**Which biaxial strain in the (001) plane gives the wanted mean nearest-neighbour distance for MgPb2SeS2 (Immm)**

This search looks for the biaxial strain in the (001) plane that gives MgPb2SeS2 (Immm) a mean nearest-neighbour distance of 2.776 Å. The tolerance is 0.005 Å. Each run uses PET-MAD-S 1.6 in UPET. Settings are fixed in advance. They are -3.6, -2.4, -1.2 and 0 %, and runs are possible at these only.

The first run is at -3.6 %. It gives 2.745 Å. So far the result is too low. Since stretching a crystal usually moves its atoms apart, the search moves to -1.2 %. That run gives 2.791 Å.

The last two runs define a straight line. It meets the target near -2.0 %. The run is made at -2.4 %, the nearest setting, and gives 2.768 Å. Settings -2.4 % and -1.2 % are adjacent. One result lies above 2.776 Å and the other below. Neither falls within the tolerance. The search stops here. The nearest result is 2.768 Å, from -2.4 %. A straight-line estimate for the target is about -2.0 %.